Which of the point defects in crystals that contain silicon has the wanted maximum gap near the Fermi level

Using r2SCAN in VASP, we calculate the maximum gap near the Fermi level of candidates from a set of 12 point defects in crystals that contain silicon, one at a time, until one lies within 0.080 eV of 0.399 eV.

The table below lists the distance to the site's neighbours of each candidate, taken from earlier calculations.

```
candidate   crystal structure                      defect  mean distance to neighbours (Å)
Si7Ge                    Amm2  As-doped, cell of 32 atoms                             2.42
MgSiAs2                 I-42d   P-doped, cell of 32 atoms                             2.42
Si2N2O                 Cmc2_1   B-doped, cell of 30 atoms                             1.56
Mg2Si            antifluorite  As-doped, cell of 24 atoms                             2.82
ZnCu2SiTe4              I-42m  Sn-doped, cell of 32 atoms                             2.60
Si3Sn                     R3m  Sb-doped, cell of 28 atoms                             2.58
SiGe5N8                    Pm                     6.25% O                             1.89
Si5Ge7                     R3  As-doped, cell of 24 atoms                             2.48
Si4Ge3                     Cm                     6.25% P                             2.39
CdSiP2                  I-42d   N-doped, cell of 32 atoms                             2.13
Si5Ge3                  P-43m                      10% In                             2.51
Si7SnC8                 F-43m  Sb-doped, cell of 32 atoms                             2.10
```

Earlier results for point defects in crystals that contain silicon show that those with a larger distance to the site's neighbours mostly have a smaller maximum gap near the Fermi level. We use this to guide the choice.

We start with Sn-doped ZnCu2SiTe4, which gives 0.287 eV.

The value is below the target, so we go to a smaller distance to the site's neighbours. Sb-doped Si3Sn, with 2.58 Å, gives 0.388 eV.

This crystal meets the target of 0.399 eV within the tolerance, so we stop after two runs.